Setting the minimum direct gap of Si (diamond) through the thickness of a hydrogen-capped film with (111) faces

Take Si (diamond). We change its thickness of a hydrogen-capped film with (111) faces until the minimum direct gap is 1.96 eV, within 0.02 eV. The calculations are TPSS, done in VASP. The geometries were fixed in advance. They had been relaxed with PBE. The catch is that runs exist for 6.3, 9.5, 12.6 and 15.8 Å and for nothing in between.

Start with 12.6 Å. The value comes out at 1.85 eV. The result is too low. We need a second point to see the trend. At 9.5 Å we get 1.95 eV. This is close enough. The run at 9.5 Å gives 1.95 eV. The search needed two runs.